We sought, among 10 crystals that contain fluorine, a crystal with a volume per atom of 13.29 Å³, within 0.30 Å³. The volume per atom was calculated for one candidate at a time with PBE+D4 in CP2K. For all candidates, the mean atomic mass is available beforehand, as listed below.

| candidate | mean atomic mass (u) |
|---|---|
| NaF (rock salt) | 21.0 |
| Rb2NaBiF6 (P4/mmm) | 51.7 |
| KMgF3 (cubic perovskite) | 24.1 |
| CaF2 (P4/mmm) | 26.0 |
| RbF (rock salt) | 52.2 |
| RbKMg2F6 (Fm-3m) | 28.7 |
| HgF2 (rutile) | 79.5 |
| LiAgF3 (R3c) | 34.4 |
| Rb2SrZnF6 (P4/mmm) | 43.8 |
| CaF2 (rutile) | 26.0 |

Earlier results for crystals that contain fluorine show that those with a higher mean atomic mass mostly have a larger volume per atom, and this trend was used to guide the choice of candidates.

Starting with CaF2 (P4/mmm), the calculated volume per atom is 14.17 Å³.

This is too high, so a crystal with a lower mean atomic mass was chosen next: NaF, with a mean atomic mass of 21.0 u. It gives 12.96 Å³.

A straight line through the last two results puts the target at a mean atomic mass of about 22.4 u. Of the remaining candidates, KMgF3 comes closest (24.1 u), and it gives 13.43 Å³.

This crystal meets the requirement, and no further candidates were examined.